## Search among crystals of space group P6_3/mmc for a specified volume per atom

Which of 12 crystals of space group P6_3/mmc has a volume per atom of 25.965 Å³, to within 0.600 Å³? Candidates are calculated one after another with PET-OMAD-S in UPET 0.3.1. For all candidates, the mean atomic mass is available in advance, as shown below.

| candidate | mean atomic mass (u) |
|---|---|
| AgB | 59 |
| KNbSe2 | 72 |
| Sc2In | 68 |
| MgAg2 | 80 |
| MgZn | 45 |
| Li2Sn | 44 |
| GaInO3 | 47 |
| TlSe | 142 |
| LaInGe | 109 |
| Ti4AlC3 | 32 |
| MgScGe | 47 |
| Ti2Al3C4 | 25 |

The search is guided by earlier results for crystals of space group P6_3/mmc: in these, a higher mean atomic mass is mostly accompanied by a larger volume per atom. MgScGe is taken as the starting candidate, and its volume per atom is found to be 18.529 Å³. This lies below the target. With its higher mean atomic mass of 72 u, KNbSe2 is calculated next and gives 22.180 Å³. A linear estimate from the two most recent results places the target near a mean atomic mass of 98 u. The closest remaining candidate is LaInGe (109 u), which yields 25.907 Å³. This crystal therefore meets the target of 25.965 Å³ within the tolerance and is the one sought.